Matching a required elastic constant C13 within a set of crystals that contain strontium

Our goal is a crystal with an elastic constant C13 of 50.66 GPa, allowing 2.00 GPa either way. There are 12 crystals that contain strontium to choose from, and each calculation, done with PET-MAD-S 1.6 in UPET, covers one of them.

Here is the volume per atom of each candidate, taken from earlier calculations.

| candidate | structure | volume per atom (Å³) |
|---|---|---|
| NaSr2SiCl | P4mm | 42.26 |
| SrPbCl4 | R-3m | 28.59 |
| SrLaBi | I4/mmm | 36.30 |
| SrTiZn6Ge3 | P-6 | 17.40 |
| SrMgCl4 | R-3m | 24.78 |
| SrHgBr3 | R3c | 35.81 |
| SrCdF4 | P4/mmm | 14.51 |
| Sr2LuVO6 | P4/mmm | 13.12 |
| Sr2ZnPt | R3m | 33.33 |
| SrHgN | P4_2/mmc | 21.48 |
| NaSr2SiBr | P4mm | 42.90 |
| SrLi4Se2Br2 | P4/mmm | 25.71 |

This trend holds for crystals that contain strontium in earlier results: a larger volume per atom mostly comes with a lower elastic constant C13. It helps us decide which candidate to try.

Our first calculation is for SrLi4Se2Br2, and it gives an elastic constant C13 of 15.61 GPa. This is too low, so a crystal with a smaller volume per atom is chosen next: Sr2LuVO6, with a volume per atom of 13.12 Å³. It gives 53.71 GPa. From the last two results, a straight line points to a volume per atom of about 14.13 Å³. Among those left, SrCdF4 is closest with 14.51 Å³. The calculation gives 59.16 GPa. The result for SrCdF4 moved away from the target, against the rule of thumb. So the volume per atom is not all that counts here. Since the result exceeds the target, the next candidate has a larger volume per atom. This is SrTiZn6Ge3 (17.40 Å³), which gives 49.86 GPa. So this crystal is the one we were looking for.